**Electron affinity across films that contain oxygen: finding a crystal with a set value**

We are given 11 films that contain oxygen and need one with an electron affinity of 5.26 eV, to within 0.10 eV. Candidates are calculated one by one using LDA in Quantum ESPRESSO. Before these calculations, all structures were relaxed with a different method, PBE.

Here are the candidates together with their band gap, taken from earlier calculations.

| candidate | crystal structure | film | band gap (eV) |
|---|---|---|---|
| ZnO(11-20) | wurtzite | 8.2 Å | 1.281 |
| CaTa2O6(100) | P4_2/mnm | 9.8 Å | 2.877 |
| LiNbO3(11-20) | R3c | 10.4 Å | 3.094 |
| Zr5Se2O8(001) | – | 14 Å, Se at the surface | 1.602 |
| Li2CO3(001) | C2/c | 5.8 Å | 5.027 |
| Zn3CdO4(10-10) | – | 11 Å, Cd at the surface | 0.331 |
| YNbO4(001) | P2/c | 10.6 Å | 3.412 |
| TaAlO4(110) | C2/m | 10.9 Å | 3.692 |
| In2O3(0001) | R-3c | 9.8 Å | 1.230 |
| Cs2O(11-20) | R-3m | 6.4 Å | 0.607 |
| LaYO3(11-20) | P3m1 | 7.6 Å | 2.892 |

For films that contain oxygen, a larger band gap mostly goes with a smaller electron affinity, as earlier results show. We use this to choose. The first candidate is YNbO4(001), whose electron affinity comes out as 4.11 eV. Too low, then. Next is CaTa2O6(100), whose band gap of 2.877 eV is smaller, and it yields 4.97 eV. As the value falls short of the target, the next candidate should have a smaller band gap. This is Zr5Se2O8(001), at 1.602 eV, which gives 4.84 eV. Here the rule of thumb fails: Zr5Se2O8(001) lies further from the target, so more than band gap matters. The search proceeds. To bring the value up, the next candidate has a smaller band gap: In2O3(0001) (1.230 eV). It returns 5.57 eV. Drawing a straight line through the last two points suggests a band gap of roughly 1.388 eV. We take ZnO(11-20), with 1.281 eV, and obtain 5.22 eV. Here we have found the crystal in question, and no further run is needed.